A target band gap among crystals that contain sulfur

The question here is which of 13 crystals that contain sulfur has a band gap of 1.85 eV, within 0.07 eV. The band gap is calculated for one candidate at a time with B3LYP in VASP. Before these calculations, all structures were relaxed with PBE+D3(BJ).

Listed below is the mean atomic mass of each candidate, which is already known.

```
candidate    structure  mean atomic mass (u)
Al4Se3S3          P2/m                 44.10
Ge2SeS3             Cm                 53.40
SnS2         CdI2 type                 60.94
ZrHf4Ti3S16      P-3m1                 60.91
Sn4Se3S5          P3m1                 72.67
W3MoS8           P-6m2                 75.33
ZrHf2TiS8         P2/m                 62.71
ZrHfS4           P-3m1                 66.33
GeS2              Ibam                 45.58
W3MoSe2S6         Imm2                 83.15
Sb4Se3S3          P2/m                 82.01
Hf2Sn2Se3S5         Cm                 82.63
CuSbS2            Pnma                 62.36
```

For crystals that contain sulfur, earlier results indicate that a higher mean atomic mass usually comes with a smaller band gap. The search uses this as a guide. A first calculation for Sb4Se3S3 yields 0.91 eV. With the value too low, CuSbS2 follows, having a lower mean atomic mass of 62.36 u. It gives 1.99 eV. Linear estimation from the last two results gives a mean atomic mass of about 64.91 u. Of the remaining crystals, ZrHfS4, at 66.33 u, lies nearest, and it yields 1.95 eV. A straight line through the last two results puts the target at a mean atomic mass of about 76.25 u. Of the candidates left, W3MoS8 comes nearest at 75.33 u, and it gives 1.83 eV. This crystal is therefore the one that was sought.